# Finding the number of layers that gives a target minimum direct gap for AlAgCl4 (C2/m)

Question: at what number of layers does the minimum direct gap of AlAgCl4 (C2/m) reach 4.667 eV, within 0.010 eV? I answered this with HSE06@PBE calculations in GPAW. The input structures are PBE+D3(BJ)-relaxed. Only 1, 2, 3 and 4 layers can be run, and nothing in between.

The initial calculation at 2 layers gives 4.791 eV. Too high. With a single point the direction is unknown, so a second run at 4 layers: 4.667 eV. This meets the target within the tolerance. Total: two runs.